### Selection among crystals that contain zinc by formation energy

This memo records a search among 11 crystals that contain zinc for a formation energy of -1.87 eV/atom within 0.06 eV/atom, calculating one candidate at a time with PBE+D3 in VASP.

Volume per atom for each candidate, from earlier calculations:

| candidate | structure | volume per atom (Å³) |
|---|---|---|
| ZnCd2Hg2Te5 | Imm2 | 33.599 |
| Mg3ZnSe4 | Cmmm | 19.969 |
| ZnCu | P4mm | 12.435 |
| ZnBe3SeS3 | R3m | 16.222 |
| MgZnO2 | Cmmm | 12.620 |
| MgZn2CdO4 | Amm2 | 13.819 |
| ZnCdO2 | Cmmm | 15.068 |
| Cu2ZnSnS4 | I-4 | 19.808 |
| LaZn | CsCl type | 25.464 |
| MgZn2O3 | P6_3mc | 12.146 |
| Cu2ZnSnS4 | Pmn2_1 | 19.813 |

Earlier results for crystals that contain zinc show that a larger volume per atom mostly goes with a higher formation energy. This guides the choice among crystals that contain zinc.

Starting with ZnCu, the calculated formation energy is -0.05 eV/atom. Since the value exceeds the target, MgZn2O3 is chosen next for its smaller volume per atom of 12.146 Å³. Result: -1.88 eV/atom. This crystal satisfies the requirement, so no further candidates are checked. Total: two runs.